At which biaxial strain in the (100) plane does the density of Sn4SeS7 (Cm) reach 4.84 g/cm³, within 0.01 g/cm³? Calculations with SevenNet-l3i5+D3(BJ) in SevenNet answer this. We can run the calculation at -3, -1.5, 0, +1.5 and +3 % only.

We begin at 0 % and get 4.67 g/cm³. So far the value is too low. Since stretching a crystal usually lowers its density, we move to −3 %. The result is 4.84 g/cm³. 4.84 g/cm³ at −3 % meets the target. Done after two runs.